Calculations with GFN1-xTB in tblite 0.8.0 are used to find which of 12 crystals of space group P31m that contain carbon has a density of 5.268 g/cm³ to within 0.070 g/cm³, treating one candidate at a time.

The candidates are listed below together with their mean atomic mass, which is known in advance.

```json
[
  {"candidate": "TaSi5C6", "mean atomic mass (u)": 32.8},
  {"candidate": "TaNb2Si9C12", "mean atomic mass (u)": 31.8},
  {"candidate": "ZrSi5C6", "mean atomic mass (u)": 25.3},
  {"candidate": "Ta2NbSi9C12", "mean atomic mass (u)": 35.5},
  {"candidate": "HfTa2Si9C12", "mean atomic mass (u)": 39.1},
  {"candidate": "Zr2TaSi9C12", "mean atomic mass (u)": 31.7},
  {"candidate": "Si3Ge2PbC6", "mean atomic mass (u)": 42.4},
  {"candidate": "Si5PbC6", "mean atomic mass (u)": 35.0},
  {"candidate": "ZrTa2Si9C12", "mean atomic mass (u)": 35.4},
  {"candidate": "Si5SnC6", "mean atomic mass (u)": 27.6},
  {"candidate": "Hf2TaSi9C12", "mean atomic mass (u)": 39.0},
  {"candidate": "Si5GeC6", "mean atomic mass (u)": 23.8}
]
```

In earlier results for crystals of space group P31m that contain carbon, the densities and mean atomic masses mostly rise together: a higher mean atomic mass goes with a higher density. The search draws on this. Beginning with TaSi5C6, the calculation yields a density of 4.616 g/cm³. To bring the result up, a candidate with a higher mean atomic mass is needed. The next calculation is for HfTa2Si9C12, with a mean atomic mass of 39.1 u, and gives 5.315 g/cm³. The result matches the target of 5.268 g/cm³ within the tolerance, so this crystal is the one sought, found after two runs.